### Finding the share of Se replaced by S that gives PbSe (single layer) a chosen lattice parameter a

Goal: find the share of Se replaced by S at which the lattice parameter a of PbSe (single layer) equals 4.3444 Å to within 0.0080 Å. Method: r2SCAN calculations in GPAW. The available settings are 0, 25, 50, 75 and 100 %. Values between them cannot be run.

We start at 50 %. The result is 4.3056 Å. The value is below the target. With only one run we cannot tell which way to move, so we try 0 %. The result is 4.3808 Å.

A straight line through the last two runs reaches the target at about 24 %. The nearest available setting is 25 %, and it gives 4.3449 Å. This is within the tolerance, so the search ends.